### Finding the biaxial strain in the (001) plane that gives SiGe4 (Imma) a prescribed strain normal to the plane

Calculations with Tersoff in LAMMPS 22 Jul 2025 are used to determine the biaxial strain in the (001) plane at which the strain normal to the plane of SiGe4 (Imma) equals 1.6 %, within 0.2 %. Only a limited set of settings is available for the calculations, namely -3, -1.5, +1.5 and +3 %.

The first run, at +1.5 %, gives −1.1 %. It is known that a crystal that is stretched in a plane usually gets thinner across it. With the current value too low, the setting is therefore moved to −3 %, and 2.3 % is obtained. From a linear estimate based on the last two results, the target should be reached near −2.1 %. The run is therefore made at −1.5 %, the closest setting available, and 1.1 % is obtained. No setting meets the tolerance. The neighbouring settings −3 % and −1.5 % give results on either side of 1.6 %, and the nearer of them, from −1.5 %, is 1.1 %. Linear interpolation between the two places the target at about −2.1 %.